# Finding the share of Ge replaced by P at which Ge3Sn (R3m) reaches a target density of states near the Fermi level

To find the share of Ge replaced by P that brings the density of states near the Fermi level of Ge3Sn (R3m) to 0.08 states/eV per atom (tolerance 0.01 states/eV per atom), we ran a series of LDA calculations in SIESTA 5.4.2. Only the settings 0, 4.76, 8.33 and 16.67 % are accessible in the present set of runs.

At 16.67 %, the initial calculation yields 0.18 states/eV per atom. 8.33 % was tried next, because the first run, made at the end of the range of settings, gave a value that was too high and left candidates on one side only. It gave 0.17 states/eV per atom.

Moving further in the same direction, to 4.76 %, yields 0.16 states/eV per atom. Continuing beyond the previous setting to 0 % gives 0.08 states/eV per atom. The result agrees with the target of 0.08 states/eV per atom within the tolerance, so the search stopped here.

A full record of the runs, kept in the order of execution, is given in the table below.

| share replaced (%) | DOS within 0.4 eV of the Fermi level (states/eV per atom) |
|---|---|
| 16.67 | 0.18 |
| 8.33 | 0.17 |
| 4.76 | 0.16 |
| 0 | 0.08 |